**Finding a crystal with a given transverse speed of sound among crystals of space group C2/m**

This example searches among 12 crystals of space group C2/m. The goal is a transverse speed of sound of 2.176 km/s, within 0.100 km/s. Each run calculates one candidate with PBEsol in the unnamed plane-wave code.

The table lists the known mean atomic mass of each candidate.

| candidate | mean atomic mass (u) |
|---|---|
| Cs3LaLu2S6 | 90.00 |
| MgVSe2 | 58.30 |
| Ba2SrSi6 | 58.98 |
| Sc2Sn2O7 | 39.94 |
| Al2GaCu3S6 | 42.22 |
| Y3Sc2AlN6 | 38.97 |
| Si3Sn | 50.74 |
| YSc5N6 | 33.14 |
| Zr6C5 | 55.22 |
| Tl2CuAuO2 | 116.88 |
| ZnCd2C3N6 | 34.19 |
| MgVO2 | 26.81 |

To choose, we look at earlier results for crystals of space group C2/m. There, a lower transverse speed of sound mostly goes with a higher mean atomic mass.

We start with Al2GaCu3S6. The result is 2.484 km/s.

The value is above the target. The next candidate should have a higher mean atomic mass. We take Si3Sn, whose mean atomic mass is 50.74 u. The result is 3.610 km/s.

The value for Si3Sn went away from the target. The mean atomic mass is clearly not the only factor. The search continues. We are too high. A crystal with a higher mean atomic mass should help. Cs3LaLu2S6 has 90.00 u and gives 2.217 km/s.

This matches the target of 2.176 km/s, so this crystal is the answer.